### In search of the right biaxial strain in the (0001) plane: the band gap of W4Te3Se5 (P3m1)

Calculations with PBE+D3(BJ), performed in GPAW 26.7.0, are used to locate the biaxial strain in the (0001) plane at which W4Te3Se5 (P3m1) has a band gap of 0.280 eV, within 0.010 eV. Calculations are available only at the following settings: -1.5, -0.75, 0 and +1.5 %.

An initial run is made at 0 %, and it gives 0.174 eV. The value falls short of the target. Since one point alone gives no direction, a further run follows at -0.75 %, yielding 0.274 eV. The result falls within the tolerance, which concludes the search.